# Pressure and the volume per atom of La2BeSb2Te (P-6m2)

The question here is at which pressure the volume per atom of La2BeSb2Te (P-6m2) comes within 0.3 Å³ of 36.2 Å³. I answered it with rev-vdW-DF2 calculations in VASP 6.6.1. Only the settings 0, 1.5, 3 and 6 GPa are open to calculation here.

My first run was at 0 GPa, and the result is 38.2 Å³.

So far the value is too high. Since pressure lowers the volume per atom, I moved to 1.5 GPa, which gives 36.7 Å³.

The change went the right way but fell short. Going further, to 6 GPa, gives 33.2 Å³.

Since the target falls between the results at 1.5 GPa and 6 GPa, the next run was at 3 GPa, between the two. The result is 35.4 Å³.

I stopped without a setting that matches. The target, 36.2 Å³, falls between the results at 1.5 GPa and 3 GPa, which are adjacent, and neither is close enough. The nearest result belongs to 1.5 GPa and is 36.7 Å³. Joining the two results by a straight line, I estimate that 36.2 Å³ would be reached at about 2.1 GPa.